## Matching a target maximum gap near the Fermi level within germanium-doped crystals

We screen 10 germanium-doped crystals for a maximum gap near the Fermi level of 1.70 eV, allowing 0.07 eV, with sequential HSE06 calculations in the unnamed plane-wave code. Earlier calculations give the following values of distance to the site's neighbours for the candidates.

| candidate | crystal structure | defect | mean distance to neighbours (Å) |
|---|---|---|---|
| In3AgP2Te2 | P-4m2 | Ge-doped, cell of 32 atoms | 2.6008 |
| Al4Bi2O9 | Pbam | Ge-doped, cell of 30 atoms | 1.9351 |
| ZnCu2SiS4 | Pmn2_1 | Ge-doped, cell of 32 atoms | 2.2315 |
| ZrZnN2 | P3m1 | Ge-doped, cell of 36 atoms | 2.5357 |
| MoBi6O12 | R-3 | Ge-doped, cell of 57 atoms | 2.4467 |
| ZnSnP2 | I-42d | Ge-doped, cell of 40 atoms | 2.3571 |
| Mg2InPN4 | Pmn2_1 | Ge-doped, cell of 64 atoms | 1.8855 |
| Na3InP2O8 | C2/m | Ge-doped, cell of 56 atoms | 1.7457 |
| ZnSe | wurtzite | Ge-doped, cell of 36 atoms | 2.6870 |
| CaCuAs | P6_3/mmc | Ge-doped, cell of 24 atoms | 2.4020 |

The choice of candidates follows a trend seen in earlier results for germanium-doped crystals. In these, a larger distance to the site's neighbours usually comes with a smaller maximum gap near the Fermi level.

The first candidate is Ge-doped Al4Bi2O9, whose maximum gap near the Fermi level comes out at 1.97 eV. The value exceeds the target. We therefore choose Ge-doped ZnSnP2, whose distance to the site's neighbours is larger at 2.3571 Å, and obtain 1.73 eV. This crystal is therefore the one we look for, and the search ends.